This search looks among 16 crystals of space group Pm for one whose minimum optical phonon frequency is 96.0 cm⁻¹ within 4.0 cm⁻¹, calculating candidates one by one with PET-MAD-S 1.6 in UPET. For each candidate, the bulk modulus has already been calculated, and these values are collected in the following table.

| candidate | bulk modulus (GPa) |
|---|---|
| Cd4Te2SeS | 43.82 |
| Cd8Te3Se3S2 | 45.28 |
| Si2Ge9C5 | 80.01 |
| Si3Ge4Pb | 65.37 |
| CuAg5Sn2 | 83.13 |
| NbW2CN2 | 289.47 |
| GaAs2N3 | 47.89 |
| Si6Ge3Sn7 | 56.24 |
| Cu5AgSn2 | 107.05 |
| Mg3Zn5Te8 | 41.65 |
| In8Sb3As5 | 49.96 |
| Ti2PdPtSi4 | 141.52 |
| InCuAgSn | 65.09 |
| Al2Ga2SbN3 | 75.22 |
| Zr3Ta5Si8 | 176.96 |
| HfTi3Si2Ge2 | 130.50 |

Previous results for crystals of space group Pm suggest that their minimum optical phonon frequency mostly rises with the bulk modulus, being higher where the bulk modulus is higher. This relation guided which candidates were tried. The search starts with GaAs2N3, for which the minimum optical phonon frequency is 75.7 cm⁻¹. Since the result lies below the target, we turn to a crystal with a higher bulk modulus, namely CuAg5Sn2 (83.13 GPa), which yields 61.1 cm⁻¹. The result for CuAg5Sn2 runs against the rule of thumb and away from the target, indicating that the bulk modulus does not fully determine it. The search proceeds. To raise the result, we choose a crystal with a higher bulk modulus, Ti2PdPtSi4 at 141.52 GPa, which gives 71.7 cm⁻¹. The straight line through the last two points reaches the target at a bulk modulus near 275.38 GPa, and NbW2CN2, whose bulk modulus of 289.47 GPa is closest among those left, yields 131.3 cm⁻¹. A linear estimate from the last two results places the target near a bulk modulus of 201.84 GPa, so we take Zr3Ta5Si8, the closest remaining candidate at 176.96 GPa, which yields 93.6 cm⁻¹. Its value matches the target of 96.0 cm⁻¹ within the tolerance, so this crystal is the one the search was looking for.